The search is for a crystal among 13 crystals of three elements whose basal-plane lattice thermal conductivity at 300 K is 128.64 W/(m K) within 5.00 W/(m K). Calculations with PET-OMAD-S in UPET are done for one candidate at a time.

Values of transverse speed of sound known from earlier calculations are listed below for each candidate:

```
candidate         transverse speed of sound (km/s)
InAlSb2 (P-4m2)                              2.184
ZnBeS2 (P3m1)                                3.643
TiSi2C3 (I-4m2)                              4.700
SrMg2Sb2 (P-3m1)                             2.439
CuInS2 (P-4m2)                               2.205
Ga3In2P5 (R3m)                               2.840
CdGeAs2 (I-42d)                              2.171
SrMg2As2 (P-3m1)                             3.024
RbLuS2 (R-3m)                                2.075
Al2GaN3 (I-4m2)                              5.065
ZnCdTe2 (P3m1)                               1.728
RbScS2 (R-3m)                                3.046
LiBeP (P4/nmm)                               4.734
```

Among crystals of three elements, transverse speed of sound and basal-plane lattice thermal conductivity at 300 K mostly rise together according to earlier results. This trend was used to pick the next candidate. CdGeAs2 was calculated first and gives 6.28 W/(m K). This is too low, so a crystal with a higher transverse speed of sound is taken next: Al2GaN3, with a transverse speed of sound of 5.065 km/s. It gives 129.20 W/(m K). The result lies within tolerance, so this is the crystal being searched for.